**Biaxial strain in the (0001) plane and the mean nearest-neighbour distance of HoB2 (P6/mmm)**

Calculations with PBE+U in VASP are used to determine the biaxial strain in the (0001) plane at which HoB2 (P6/mmm) has a mean nearest-neighbour distance of 2.133 Å, within 0.002 Å. Because the runs were restricted to -2, -1, 0 and +1 %, intermediate settings are not considered here.

The search begins at 0 %, where the result is 2.163 Å. It is known that stretching a crystal usually moves its atoms apart. With the current value too high, the search therefore continues at -2 %, where the result is 2.133 Å. This meets the target: at -2 % the value is 2.133 Å, close enough to 2.133 Å, after two runs in total.